**Locating a desired Young's modulus among crystals that contain yttrium**

Which of 11 crystals that contain yttrium comes to a Young's modulus of 54.70 GPa, within 5.00 GPa? Calculations with vdW-DF-cx in SIESTA, made one candidate at a time, answer this. I list below the volume per atom of the candidates, as known from earlier calculations.

| candidate | volume per atom (Å³) |
|---|---|
| YPt3 (Cu3Au type) | 16.935 |
| Rb2NaYF6 (Fm-3m) | 17.828 |
| YPbPTe (P4/mmm) | 28.174 |
| YPb3 (Cu3Au type) | 28.312 |
| Cs2NaYF6 (Fm-3m) | 18.776 |
| YPbPS (P4/mmm) | 24.123 |
| LiYAgP2 (Pmmm) | 17.239 |
| YIn3 (Cu3Au type) | 24.149 |
| YAl3 (Cu3Au type) | 19.113 |
| YI (P-3m1) | 34.180 |
| LaYCl6 (P-6) | 24.586 |

Earlier results show a tendency among crystals that contain yttrium: a larger volume per atom mostly goes with a lower Young's modulus. This served as a guide for the choice.

A first calculation for YPb3 gave 33.60 GPa. This is too low, so I turned to a crystal with a smaller volume per atom: LaYCl6, whose volume per atom is 24.586 Å³. It gave 53.93 GPa. Its value matches the target of 54.70 GPa within the tolerance, so this is the crystal I was looking for.